# Setting the strain along [11-20] under uniaxial stress so that Al2Ga2BP5 (R3m) has the required band gap

The band gap of Al2Ga2BP5 (R3m) is to be brought to 0.77 eV, within 0.01 eV, by choosing the strain along [11-20] under uniaxial stress. Each run is a PBE calculation in VASP 6.6.1. Restrict the search to -4.5, -3, -1.5 and 0 %, since these are the only settings at which runs can be carried out.

A first calculation at -3 % yields 0.66 eV. The result is too low. To find the direction a second run is needed: at 0 % it gives 0.77 eV. That is close enough to the target, so we stop here.